For Co2NiSi6 (P-3m1), the pressure is varied until the lattice parameter a comes within 0.0020 Å of 3.7283 Å, with each setting calculated in Quantum ESPRESSO at the PBEsol level. No setting other than 0, 2, 4, 6 and 8 GPa can be used in a run.

The initial setting is 0 GPa, for which the calculation gives 3.7576 Å. The value obtained so far is too high. Since pressure usually shortens the lattice parameters, the next run is made with 2 GPa, which gives 3.7448 Å. From a linear estimate based on the last two results, the target is expected near 4.6 GPa. The closest setting that can be used is 4 GPa, where 3.7325 Å is obtained. The value moved toward the target without reaching it. The setting is therefore advanced further, to 6 GPa, where 3.7208 Å is obtained. The search ends without a match. Between 4 GPa and 6 GPa, which are neighbours among the available settings, the target of 3.7283 Å is crossed, yet both results fall outside the tolerance. 4 GPa comes closest, giving 3.7325 Å. Linear interpolation places the target at about 4.7 GPa.